Among 10 films that contain silicon, we look for an ionisation energy of 7.21 eV, allowing 0.10 eV. Candidates are calculated one after another with PBEsol in the unnamed plane-wave code. Earlier calculations give the mean nearest-neighbour distance of each candidate, listed below.

```
candidate        crystal structure    film  mean nearest-neighbour distance (Å)
Y2Si2O7(110)                  C2/m   5.4 Å                                 1.73
Cs2SiF6(110)                 Fm-3m   6.3 Å                                 1.99
Ag2HgSiTe4(100)              I-42m   9.4 Å                                 2.59
LaTaSi2O8(100)               I-4m2   3.4 Å                                 1.73
WSiC2(11-20)                P6_3mc   6.2 Å                                 1.87
CaLi2SiO4(100)               I-42m  10.0 Å                                 1.79
Ag2SiTe3(010)               Cmc2_1  11.4 Å                                 2.56
SiGe2C(11-20)                 P3m1   8.8 Å                                 2.10
Sc2Si2O7(110)                 C2/m  10.1 Å                                 1.71
Si2GeC(11-20)                 P3m1   6.9 Å                                 2.04
```

In earlier results for films that contain silicon, candidates with a larger mean nearest-neighbour distance were mostly those with a lower ionisation energy. This informs which one we try next.

Starting with SiGe2C(11-20), we obtain an ionisation energy of 4.52 eV. Since the value falls short, we try Sc2Si2O7(110), whose mean nearest-neighbour distance is smaller at 1.71 Å. It gives 7.24 eV. The target is met by Sc2Si2O7(110), with 7.24 eV, after two runs.